**Finding the biaxial strain in the (0001) plane at which Hf3Al3C5 (P6_3/mmc) reached the strain normal to the plane we wanted**

We used the chgnet package with CHGNet 0.3.0 to work out which biaxial strain in the (0001) plane gave Hf3Al3C5 (P6_3/mmc) a strain normal to the plane of 1.981 %, allowing 0.200 % either way. Only the settings -2, -1, +1 and +2 % are admissible for the calculations.

We started at -1 % and got 0.980 %.

Since a crystal that is stretched in a plane usually gets thinner across it, and our value was too low, we went to -2 % next. It came out at 1.884 %.

That landed within the tolerance, which ended the search.